The question is at which biaxial strain in the (0001) plane the band gap of HfSiC2 (P6_3mc) reaches 1.073 eV, within 0.005 eV. I approached it with PBE calculations in SIESTA. It should be said that the calculations are restricted to -0.8, 0, +0.8 and +1.6 %.

At 0 %, the calculation gives 1.039 eV. Because the result is too low and the trend is not yet known, I ran a second calculation at +0.8 %. The result was 1.075 eV. This agrees with 1.073 eV within the tolerance, so no further runs are needed. By interpolating the calculated results, the setting for exactly 1.073 eV comes out at approximately +0.756 %.